The question is simple: for which biaxial strain in the (0001) plane does the volume per atom of SnSb2Te2S2 (R3m) come to 27.4 Å³, within a margin of 0.1 Å³? Calculations with rev-vdW-DF2 in VASP supply the answer. The calculations can only be run at a fixed set of settings, however: -2.4, -1.2, 0, +1.2 and +2.4 %.

We begin at +2.4 %, which yields 28.6 Å³.

So far the value is too high. Since stretching a crystal usually gives it more volume, the next setting to try is +1.2 %, which gives 28.3 Å³.

A straight line through the last two runs reaches the target at about -2.4 %. The nearest available setting is -2.4 %, which gives 27.4 Å³.

That lies within the tolerance, and no further runs are needed.